Which of 16 films that contain gallium has an ionisation energy of 4.41 eV, within 0.07 eV? The ionisation energy is calculated with PBE+D3 in GPAW 26.7.0, one candidate at a time. The crystal structures had been relaxed beforehand with PBEsol.

For each candidate, the band gap from previous calculations is given in the table below.

| candidate | crystal structure | film | band gap (eV) |
|---|---|---|---|
| GaInO3(0001) | R-3 | 14.1 Å | 1.74 |
| AlGaInP3(11-20) | P3m1 | 5.9 Å | 0.56 |
| AlGa2P3(11-20) | P3m1 | 3.9 Å | 2.03 |
| Ga2AsP(110) | I-42d | 13.7 Å | 0.84 |
| GaIn2P3(11-20) | P3m1 | 6.1 Å | 0.60 |
| Li2AlGaO4(010) | C2/m | 5.7 Å | 3.09 |
| Ga3As2P(10-10) | P6_3mc | 10.2 Å | 1.03 |
| GaInSbAs(11-20) | P3m1 | 6.4 Å | 0.38 |
| GaInP2(11-20) | P3m1 | 8.0 Å | 1.71 |
| GaInN2(010) | Pmc2_1 | 11.7 Å | 0.58 |
| AlGaInSb3(010) | Cm | 13.3 Å | 0.70 |
| Ga2O3(100) | C2/m | 17.9 Å | 2.28 |
| GaAlSb2(11-20) | R3m | 4.3 Å | 1.20 |
| AlGa2As2P(100) | I-4m2 | 4.0 Å | 1.69 |
| GaBSb2(11-20) | P3m1 | 7.9 Å | 0.44 |
| GaAlN2(100) | Pmn2_1 | 9.4 Å | 2.49 |

As a guide, earlier data on films that contain gallium show that the ionisation energy is mostly higher for those whose band gap is larger.

The calculation for GaAlN2(100), chosen first, gives an ionisation energy of 5.87 eV. With the result too high, the search turns to a smaller band gap. AlGaInSb3(010), with 0.70 eV, gives 4.44 eV. This crystal therefore meets the criterion, and the search stops after two runs.